This search examines 9 crystals that contain zirconium for a maximum zone-centre phonon frequency without LO shift of 268.76 cm⁻¹, with a tolerance of 10.00 cm⁻¹. Each candidate is calculated individually with HSE06, using the unnamed code.

The candidates and their volume per atom, as known from earlier calculations, are given in the table below.

```
candidate  structure  volume per atom (Å³)
ZrTiC2          R-3m                 11.45
MgZr3         I4/mmm                 22.45
ZrCuN2          P3m1                 11.95
MgZrF6           R-3                 15.94
ZrHf2N          Cmmm                 17.72
Zr2GaC      P6_3/mmc                 16.91
ZrSiO4      I4_1/amd                 10.88
ZrNi6Si4       P-6m2                 11.96
Zr3HfCN3       Pm-3m                 12.04
```

In earlier results for crystals that contain zirconium, the crystals with a larger volume per atom mostly have a lower maximum zone-centre phonon frequency without LO shift. The search makes use of this.

For ZrNi6Si4, the first candidate, the maximum zone-centre phonon frequency without LO shift comes out as 422.83 cm⁻¹. As the result exceeds the target, the next candidate should have a larger volume per atom. MgZrF6, at 15.94 Å³, is chosen and yields 655.54 cm⁻¹. Contrary to expectation, the result for MgZrF6 moves away from the target. Since the volume per atom does not account for everything, the search is continued. Since the result is too high, the search moves to a larger volume per atom. The candidate MgZr3, whose volume per atom is 22.45 Å³, gives 264.16 cm⁻¹. This crystal therefore meets the target of 268.76 cm⁻¹, and the search concludes after three runs.